## Tuning the transverse speed of sound of Zn5Te2Se2S (Cm) by share of Zn replaced by Cd

The workflow varies the share of Zn replaced by Cd for Zn5Te2Se2S (Cm). It stops when the calculated transverse speed of sound is within 0.01 km/s of 2.19 km/s. All runs use Stillinger-Weber in LAMMPS. Runs are possible only at the following settings: 0, 20, 60 and 80 %.

The starting setting is 20 %. The calculated value there is 2.45 km/s.

The result lies above the target. The direction of change is not yet known. The next run, at 60 %, gives 2.19 km/s.

The target of 2.19 km/s is reached within the tolerance. The search stops after two runs.